Finding the share of Se replaced by Te that gives TiSe3 (P2_1/m) a chosen density

For TiSe3 (P2_1/m), we look for the share of Se replaced by Te at which the density equals 6.185 g/cm³ within 0.050 g/cm³. Each run uses rev-vdW-DF2 in VASP. We can run the calculation only at 0, 33.3, 50, 83.3 and 100 %.

We begin at 33.3 % and obtain 6.023 g/cm³. The result lies below the target. Since a single run does not show the direction, we try 50 % next and obtain 6.153 g/cm³. The value falls within the tolerance, which concludes the search.